The question is which biaxial strain in the (100) plane brings the volume per atom of LaBi3O8 (Cm) to 15.11 Å³, within 0.06 Å³. Calculations with r2SCAN in VASP 6.6.1 answer it. The available settings are 0, +1.5, +3 and +4.5 %. No others can be run.

The search starts at 0 %. The result is 14.95 Å³. The value so far is too low. It is known that stretching a crystal usually gives it more volume. This points to +1.5 %. The run there gave 15.24 Å³. The results for 0 % and +1.5 % straddle 15.11 Å³. These settings are neighbours. Neither result is close enough. +1.5 % gives the nearest value, 15.24 Å³. A straight line between the two results meets the target near +0.8 %.